This section determines the pressure for which the Sommerfeld coefficient of Mn3Si (Pm-3n) is 8.314 mJ/(K²·mol of atoms) within 0.040 mJ/(K²·mol of atoms). All runs use PBEsol+DMFT in w2dynamics. The calculations used crystal structures relaxed with PBEsol. The DMFT results are for the paramagnetic state at 600 K. Runs are available at 0, 2, 4, 6 and 8 GPa and at no intermediate or further settings.

At 8 GPa, the first calculation gives 7.526 mJ/(K²·mol of atoms). The first run used a setting at one end of the available range, and the result was too low. Only settings on one side are therefore left, and 4 GPa was run next. It gave 7.916 mJ/(K²·mol of atoms). The straight line through the two most recent results crosses the target at about -0.1 GPa. At 0 GPa, the nearest setting available, the result is 8.339 mJ/(K²·mol of atoms). This is within the tolerance, so the search ends after three runs.

The table below records each of the runs described above in the sequence in which they were carried out.

| pressure (GPa) | Sommerfeld coefficient γ (mJ/(K²·mol of atoms)) |
|---|---|
| 8 | 7.526 |
| 4 | 7.916 |
| 0 | 8.339 |